# Search among crystals that contain tellurium for a given band gap

Which of the 15 crystals that contain tellurium has a band gap of 2.8 eV, within 0.1 eV, is found by calculating candidates in turn with HLE17 in VASP. Before these calculations, the structures were relaxed with r2SCAN.

The following table lists the mean atomic mass of the candidates, which is known beforehand.

```
candidate           mean atomic mass (u)
Ga4GeSb2Te (Cm)                     90.3
Sr2CaTe3 (P-3m1)                    99.7
Cu2GeTe3 (Imm2)                     97.1
BeTe (zinc blende)                  68.3
Mg2Cd2HgTe5 (R3m)                  111.2
Ag3BiTe4 (C2/m)                    130.4
Au3BiTe4 (C2/m)                    163.8
Au2GeTe3 (Imm2)                    141.6
ZnBeTe2 (P-4m2)                     82.4
ZnBe3Te4 (P-43m)                    75.4
Zn3BeTe4 (P-43m)                    89.4
ZnTe (zinc blende)                  96.5
ZnCdTe2 (P3m1)                     108.2
PdPt3Te8 (R-3)                     142.7
Mg2ZnCd2Te5 (R3m)                   97.7
```

Among crystals that contain tellurium, a higher mean atomic mass has mostly gone with a smaller band gap in earlier results. The search uses this as a guide.

For PdPt3Te8, the first candidate, the calculated band gap is 0.0 eV. Since the value is below the target, we move to a lower mean atomic mass and take ZnBe3Te4, whose mean atomic mass is 75.4 u. The result is 2.7 eV. This crystal meets the target 2.8 eV within the tolerance, so it is the one sought. The search ends after two runs.